Which of 14 crystals of space group Cm has a volume per atom of 29.3 Å³, within 0.7 Å³? We calculated the volume per atom with PBEsol in VASP, one candidate at a time.

The mean atomic mass of each candidate is already known and is listed below.

```
candidate     mean atomic mass (u)
In8AsP7                         76
Al2Co4Si3Ge                     45
ZrPtTe2S2                      101
AlGa7N8                         39
Zn3CdTeSeS2                     72
AlIn2As3                        80
CsRb3Pd2C4                      65
Mg5Zn3TeSeS6                    45
Zn5CdO6                         45
Al2SbAs2P                       59
GaInBiAs                       117
Zn3Sn2Te4Se                    102
Al3SbPN                         41
Al2In6SbAsP6                    70
```

Among crystals of space group Cm, a higher mean atomic mass has mostly been found together with a larger volume per atom in earlier results, and the selection of candidates was guided accordingly.

The search started with Al2SbAs2P, whose volume per atom comes out as 24.9 Å³.

To raise the result, we selected a crystal with a higher mean atomic mass: In8AsP7, at 76 u. Its calculation yields 25.9 Å³.

With the value below the target, the search moved to AlIn2As3, a crystal with a higher mean atomic mass (80 u), which gives 26.3 Å³.

As the result falls short of the target, we turned to a crystal with a higher mean atomic mass, namely Zn3Sn2Te4Se (102 u), which yields 28.9 Å³.

The result lies within the tolerance, and this crystal is therefore the one sought.